We seek the biaxial strain in its plane that brings the band gap of HfTiSe2S2 (single layer) to 0.57 eV, within 0.02 eV, using r2SCAN calculations in VASP 6.6.1. The admissible settings are -1.6, -0.8, 0, +0.8 and +1.6 %, and no others.

Run 1 (0 %): 0.40 eV.
Below the target, with no direction known from a single run. Run 2, at -0.8 %: 0.32 eV.
A straight line through the last two runs reaches the target at about +1.70 %. The nearest available setting is +1.6 %, which gives 0.56 eV.
0.56 eV at +1.6 % is within the tolerance. Search finished after three runs.